## Finding the strain along [1-100] under uniaxial stress that gives TiSiO4 (P-6m2) a chosen volume per atom

For TiSiO4 (P-6m2), we look for the strain along [1-100] under uniaxial stress that gives a volume per atom of 20.129 Å³, to within 0.009 Å³. Each run is a rigid-ion Morse calculation in LAMMPS. The choice is restricted to 0, +1, +2 and +3 %, since these are the only settings at which a run can be made.

At 0 %, the starting point, the result is 20.011 Å³. So far the value is too low. Physics gives a clear hint here: stretching a crystal usually gives it more volume. Following that hint, we move to +1 % and obtain 20.069 Å³. A straight line through the last two runs reaches the target at about +2.0 %. The nearest setting available is +2 %, which gives 20.127 Å³. That is close enough to the target of 20.129 Å³, so we stop.